## Finding the strain along [001] under uniaxial stress that gives ScTlF4 (P4/mmm) a chosen volume per atom

What strain along [001] under uniaxial stress brings the volume per atom of ScTlF4 (P4/mmm) to 17.835 Å³? We accept anything within 0.030 Å³ and find it with PBEsol calculations in Quantum ESPRESSO. The list of possible settings is short: 0, +1, +2 and +3 %. Nothing outside that list can be run.

A first run at 0 % gives 17.634 Å³. The result is too low. It helps to recall that stretching a crystal usually gives it more volume. Following that, we try +2 %, which gives 17.933 Å³.

Putting a straight line through the last two results puts the target at roughly +1.3 %. The closest setting is +1 %, and there we get 17.780 Å³. No setting hits the target here. The neighbours +1 % and +2 % bracket 17.835 Å³, yet both miss by more than the tolerance. The nearest result comes from +1 %, at 17.780 Å³, and a straight line between the two puts the crossing near +1.4 %.

The table below lists every run from this section, in the order we ran them.

| strain (%) | volume per atom (Å³) |
|---|---|
| 0 | 17.634 |
| 2 | 17.933 |
| 1 | 17.780 |